We ask which of 10 crystals that contain cadmium has an effective electron mass of 0.123 mₑ, within 0.007 mₑ, and calculate the effective electron mass one candidate at a time with LDA in CP2K 2026.2. Each candidate already has a calculated band gap, shown in the table.

| candidate | structure | band gap (eV) |
|---|---|---|
| Mg3Cd3Te5Se | Cm | 1.29 |
| Mg2ZnCdSeS3 | Cm | 1.82 |
| Cd2Sn3O8 | C2/m | 1.19 |
| Zn2CdBr4F2 | I4/mmm | 1.47 |
| Cd4Te2SeS | P-42m | 0.35 |
| CdS | P6_3mc | 0.89 |
| Mg2CdSn5Se8 | Pm | 0.52 |
| Zn3CdTe2Se2 | Pm | 0.57 |
| Mg2ZnCdTe4 | Pm | 1.42 |
| Cd5HgS6 | P3m1 | 0.48 |

Among crystals that contain cadmium, a larger band gap mostly goes with a larger effective electron mass, according to earlier results. The search uses this to pick the next candidate.

The search starts with Mg3Cd3Te5Se and yields 0.115 mₑ.

Since the value lies below the target, we choose a larger band gap and calculate Mg2ZnCdTe4 (1.42 eV), which gives 0.119 mₑ.

This crystal is the one the search looks for, so it ends here.